Among 10 crystals that contain indium, a crystal is sought whose maximum zone-centre phonon frequency without LO shift is 229.04 cm⁻¹ ± 20.00 cm⁻¹. Candidates are calculated one by one with MACE-MPA-0 in MACE. The table lists the bulk modulus of each candidate as obtained in earlier calculations.

```
candidate,bulk modulus (GPa)
GaInP2 (R3m),70
ZnIn2GeO6 (P-6m2),113
LaIn2BiO6 (P-3m1),126
Ti4AlInO2 (P-6m2),156
In2CuSn3 (P6_3/mmc),43
Ga2In3SbAs4 (Imm2),51
Zr2InCuAu (Cmmm),101
In3As2P (Imm2),59
AlInO3 (R-3),186
Hf5InN6 (C2/m),250
```

Among crystals that contain indium, a higher bulk modulus has in earlier results mostly gone with a higher maximum zone-centre phonon frequency without LO shift. The choice of candidates follows this rule.

The first run, on AlInO3, yields 652.01 cm⁻¹. The value is above the target, which calls for a lower bulk modulus. In2CuSn3, at 43 GPa, gives 137.54 cm⁻¹. From a straight line through the two latest results, the bulk modulus sought is about 68 GPa, so GaInP2, whose bulk modulus of 70 GPa is nearest among those remaining, is calculated next. It gives 341.24 cm⁻¹. Too high. Next: Ga2In3SbAs4, with a lower bulk modulus (51 GPa). Result: 223.25 cm⁻¹. With this result the crystal matches the target of 229.04 cm⁻¹ within the tolerance, and the search stops.